Objective: a strain normal to the plane of -1.07 % ± 0.20 % for Ni2P2O7 (P2_1/c), reached by adjusting the biaxial strain in the (001) plane. Method: PBEsol, run in VASP. The search is confined to -2, -1, +1 and +2 %, since runs are possible at these settings only.

Run 1 at +2 %: -2.00 %. Status: the value is too low. It is known that a crystal that is stretched in a plane usually gets thinner across it. Setting -1 % lies on the side this indicates, and its result is 1.06 %. The last two runs, joined by a straight line, point to roughly +1.1 %. Run at +1 %: -1.01 %. This is within tolerance of the target, and the search ends.